Target: a minimum direct gap of 3.04 eV for MgZnO2 (R-3m), within 0.01 eV. I vary the biaxial strain in the (0001) plane and calculate with LDA, using FLEUR MaX-R8.1. Structural relaxation was done separately, with PBEsol. My choice is limited to -4.5, -3, -1.5 and 0 %.

I start at 0 %. It gives 2.94 eV. Since the first run sat at an extreme setting and gave too low a value, only one direction is left to search. The next run used -1.5 %. It gave 3.04 eV. That meets the target of 3.04 eV, and I end the search.